### Which share of As replaced by Sb gives ZnGaAsS (R3m) the wanted lattice parameter a

This section looks for the share of As replaced by Sb at which the lattice parameter a of ZnGaAsS (R3m) is 3.9222 Å, within 0.0100 Å. All runs use r2SCAN in the unnamed plane-wave code. The accessible settings are limited to 0, 33.3, 66.7 and 100 %, and no intermediate values can be run.

The search starts at 100 %, which gives 4.1237 Å. With the first run at the end of the available range and its result too high, all remaining candidates lie on one side. 33.3 % is tried next and gives 3.9878 Å. Next, a linear estimate through the last two runs gives about 1 %, so the run is made at 0 %, the nearest available. It gives 3.9217 Å. That result lies within the tolerance, so the search stops here after three runs.

Below, each run described above appears in the sequence in which it was performed.

| share replaced (%) | a (Å) |
|---|---|
| 100 | 4.1237 |
| 33.3 | 3.9878 |
| 0 | 3.9217 |